**Finding a suitable minimum direct gap among crystals of space group Pnma**

In this example we search 14 crystals of space group Pnma for one with a minimum direct gap of 1.20 eV, within 0.20 eV. Each candidate's minimum direct gap is calculated in turn with r2SCAN in Quantum ESPRESSO 7.5. A separate method, PBEsol, was used to relax the crystal structures before these calculations were run. The mean atomic mass is already known for all the candidates. It is listed below.

| candidate | mean atomic mass (u) |
|---|---|
| BaSi2 | 64 |
| SrZnO2 | 46 |
| SrCaO2 | 40 |
| Ca2Si | 36 |
| Ba5P4 | 90 |
| NaMgF3 | 21 |
| Rb2S | 68 |
| SrSi2 | 48 |
| YAlO3 | 33 |
| Sr2Si | 68 |
| CaH2 | 14 |
| TiO2 | 27 |
| LiMgN | 15 |
| ZnSiO3 | 28 |

Earlier results for crystals of space group Pnma show that those with a higher mean atomic mass mostly have a smaller minimum direct gap. We use this to guide our choice.

1. The search starts with NaMgF3, for which we obtain 7.97 eV.
2. Since the value is too high, we look for a higher mean atomic mass. Ba5P4 has 90 u, and its result is 1.33 eV.

That is close enough to the target of 1.20 eV, so the search ends with this crystal.